To identify a crystal with an effective electron mass of 0.54 mₑ (tolerance 0.02 mₑ) among 8 crystals that contain oxygen, RPBE calculations were run in ABINIT for one candidate at a time. Before the properties were calculated, each structure had been relaxed at the PBEsol level. For each candidate, the minimum direct gap was already available from earlier calculations and is listed here.

| candidate | structure | minimum direct gap (eV) |
|---|---|---|
| Si3SnO8 | C2 | 3.70 |
| ScZnInO4 | R3m | 2.15 |
| ZnAlInO4 | R3m | 2.14 |
| ZnO | rock salt | 2.48 |
| BaSr2O3 | P-3m1 | 2.86 |
| YScSi2O7 | C2 | 5.12 |
| Zr2HfO6 | Immm | 3.75 |
| Ba2SrZr3O9 | Cmmm | 3.54 |

Candidates were selected using the trend found earlier for crystals that contain oxygen: a larger minimum direct gap mostly came with a larger effective electron mass.

For ScZnInO4, the first crystal calculated, the result was 0.29 mₑ.

Since the value fell short of the target, the next candidate had a larger minimum direct gap. This was ZnO (2.48 eV), which gave 0.20 mₑ.

The result for ZnO moved away from the target, against the rule of thumb, so the minimum direct gap did not determine the outcome by itself. The search continued. As the last result was too low, the search moved to a larger minimum direct gap and took BaSr2O3 (2.86 eV), giving 0.54 mₑ.

This crystal met the requirement, and the search ended after three runs.